Here is how I looked for the biaxial strain in the (110) plane that brings the density of ZnN2O6 (Pa-3) to 3.083 g/cm³, within 0.007 g/cm³. All runs used PBEsol in VASP. Runs are possible at -4.5, -3, -1.5 and 0 % and at no setting in between.

Starting at -1.5 %, the calculation gave 3.033 g/cm³. With the current value too low, and given that stretching a crystal usually lowers its density, the sensible next step was -3 %. It produced 3.080 g/cm³. That was close enough, so the search ended after two runs.